### Among crystals of space group Imm2 that contain sulfur: finding a crystal with a given maximum zone-centre phonon frequency without LO shift

The question was which of 11 crystals of space group Imm2 that contain sulfur had a maximum zone-centre phonon frequency without LO shift of 587.42 cm⁻¹, within 10.00 cm⁻¹. We calculated the maximum zone-centre phonon frequency without LO shift one candidate at a time, with PBEsol in the unnamed plane-wave code.

The bulk modulus of every candidate was already known from earlier calculations. Here they are.

| candidate | bulk modulus (GPa) |
|---|---|
| Zn3TeSeS | 63 |
| Ag2GeTeS2 | 59 |
| Mg2Zn2CdS5 | 66 |
| BeHg2S3 | 69 |
| Mg2ZnCd2S5 | 63 |
| Zn5TeSe2S2 | 66 |
| ZnCdHgS3 | 66 |
| MgHg2S3 | 59 |
| Cd4HgS5 | 61 |
| Hg3TeSeS | 50 |
| Be4HgSe4S | 75 |

We relied on a trend seen in crystals of space group Imm2 that contain sulfur. Where the bulk modulus was higher, the maximum zone-centre phonon frequency without LO shift was mostly higher too. The next candidate was picked on that basis.

1. First came Hg3TeSeS. Its maximum zone-centre phonon frequency without LO shift was 218.91 cm⁻¹.
2. That was too low. So a crystal with a higher bulk modulus came next: Be4HgSe4S, with 75 GPa. It gave 587.83 cm⁻¹.

This was the crystal we were looking for. The search stopped.